Dependence of the basal-plane Drude plasma energy of Re (hcp) on biaxial strain in the (0001) plane

We sought the biaxial strain in the (0001) plane at which the basal-plane Drude plasma energy of Re (hcp) reaches 6.868 eV, within 0.050 eV, using PBEsol calculations in the unnamed code. The accessible settings are restricted to -2.4, -1.2, 0, +1.2 and +2.4 %.

At 0 %, the first calculation gave 7.096 eV.

The value was too high, but one run cannot show the direction. We therefore ran a second calculation at -1.2 % and obtained 7.357 eV.

From the last two runs, a linear estimate puts the target at about +1.0 %. The run at the nearest setting, +1.2 %, yielded 6.897 eV.

This lies within the tolerance of the target value. No further runs are needed.